We calculate the minimum optical phonon frequency of Al2CoRu (P4/mmm) with r2SCAN in VASP at several values of the biaxial strain in the (001) plane, and stop when it reaches 193.6 cm⁻¹ within 0.5 cm⁻¹. We restrict the search to -2.4, -1.6, -0.8 and 0 %, since the setup allows runs at these settings only.

We start at 0 % and get 186.9 cm⁻¹.

Because the first run starts at the end of the available range and falls short of the target, the search continues only on the remaining side. Setting −1.6 % follows and yields 193.6 cm⁻¹.

This falls within the tolerance, which completes the search in two runs.